This search covers 13 crystals of space group Cm and targets a volume per atom of 23.30 Å³ within 0.80 Å³. The volume per atom is calculated for each candidate in turn, with r2SCAN in VASP. For all candidates, the mean atomic mass is known in advance:

| candidate | mean atomic mass (u) |
|---|---|
| AlGa3As3P | 61.5 |
| AlGa2As3 | 65.2 |
| Al2GaInO6 | 33.5 |
| ZnCdHg3Te4Se | 136.9 |
| Cd3TeSeS | 96.0 |
| Ga7Ge5 | 70.9 |
| Ge5Te4S | 90.6 |
| TaW2N3 | 98.4 |
| AlGaIn4P6 | 61.8 |
| Al3InBP5 | 36.1 |
| Al5InP6 | 36.3 |
| Ge3Sn2Se4S | 80.3 |
| ZnCd5S6 | 68.3 |

For crystals of space group Cm, earlier results suggest that the volume per atom is mostly larger where the mean atomic mass is higher, and the search follows this trend.

The first result, for ZnCd5S6, is 24.36 Å³. The result is above the target. Next is AlGa2As3, with a lower mean atomic mass of 65.2 u, giving 22.80 Å³. The search ends here, since this crystal is the one that matches 23.30 Å³.